For SmS (rock salt), we search for the strain along [110] under uniaxial stress that yields a uniaxial stress of -0.8 GPa, allowing a deviation of 0.2 GPa. Each trial is a calculation with PBEsol in VASP. A run is possible at each of -2, -1, +1 and +2 %, and these are the only settings we can use.

Starting at +1 %, we obtain 0.9 GPa.

The result up to this point is too high. It is known that more stretching needs more tensile stress, so the setting has to be shifted accordingly, and with -2 % the calculation gives -1.9 GPa.

If the last two results are joined by a straight line, the target falls at about -0.8 %. The closest setting on offer is -1 %, which gives -0.9 GPa.

Since this is within the tolerance, no further runs are needed, and the search ends after three runs.